**Finding the pressure that gives La2LuAl3O9 (Cmmm) the lattice parameter c we want**

We run SIESTA with PBE on La2LuAl3O9 (Cmmm) and change the pressure until the lattice parameter c lands on 3.749 Å, within 0.002 Å. We can only run calculations at 0, 2.5, 5 and 7.5 GPa, so those are the settings we have to work with.

We begin with 0 GPa, which gives 3.780 Å.

Right now we are too high. Here the physics helps: pressure usually shortens the lattice parameters. That points us to 5 GPa, which gives 3.749 Å.

We now hit 3.749 Å within the tolerance, which finishes the search after two runs.